# Matching a wanted formation energy within crystals of 5 elements

Among 15 crystals of 5 elements, one is sought whose formation energy is -0.546 eV/atom within 0.100 eV/atom. Calculations with LDA in VASP are run on one candidate after another. From earlier calculations, we already know the mean nearest-neighbour distance of every candidate. The table lists them.

```
candidate       structure  mean nearest-neighbour distance (Å)
BaNaZrBiO6          F-43m                                 2.23
TaCrWAsP2              Cm                                 2.42
BaSrHfTiO6           Pmm2                                 2.10
BaSrHfSnO6           P4mm                                 2.19
ZrHf2Si2SnO12          C2                                 1.75
CrGa4Fe2WGe4        I-42m                                 2.48
Ba3NbGa3Si2O14       P321                                 1.85
LaY2ScSi4O14           C2                                 1.73
Cs2Hg2Sb2Se3S3         Cm                                 2.72
Ba2ScGaO4F2        I4/mmm                                 2.15
Sn4Pb4Te3SeS4      I4/mmm                                 2.98
RbZnCO3F            P-6m2                                 1.70
ZrHfCo4Si2Ge2        Amm2                                 2.34
Hf4TiSi2GeO16       P-4m2                                 1.76
Cr2Ag6BrClO8         P4mm                                 2.00
```

The choice is guided by earlier results for crystals of 5 elements. There, crystals with a larger mean nearest-neighbour distance mostly had a higher formation energy. For BaNaZrBiO6, the first candidate, the calculation gives -2.548 eV/atom. That is too low, so next is a crystal with a larger mean nearest-neighbour distance. This is Sn4Pb4Te3SeS4, at 2.98 Å, and it gives -0.401 eV/atom. The last result sits above the target. Next comes CrGa4Fe2WGe4, with its smaller mean nearest-neighbour distance of 2.48 Å, and it gives -0.056 eV/atom. The result for CrGa4Fe2WGe4 moved away from the target, against the rule of thumb. So the mean nearest-neighbour distance is not all that counts. Since the result is too high, we turn to ZrHfCo4Si2Ge2, which has a smaller mean nearest-neighbour distance (2.34 Å). It gives -0.728 eV/atom. Drawing a straight line through the last two results, the target should lie near a mean nearest-neighbour distance of 2.38 Å. The closest remaining candidate is TaCrWAsP2 (2.42 Å), which gave -0.491 eV/atom. That fits the target of -0.546 eV/atom. The crystal is found after five runs.